Goal: an in-plane stress of -4.3 GPa for Y2C3N6 (C2/m), within 0.4 GPa, by choosing the biaxial strain in the (001) plane. Method: PBEsol, run in SIESTA. Runs are available only at -2.4, -1.2, +1.2 and +2.4 %.

The search starts at -1.2 %, which gives -2.2 GPa. At this point the value is too high. A known fact helps here: more stretching needs more tensile stress. It points the search toward -2.4 %. The value for -2.4 % is -4.5 GPa. The target was -4.3 GPa. This result lies within the tolerance, so we stop after two runs.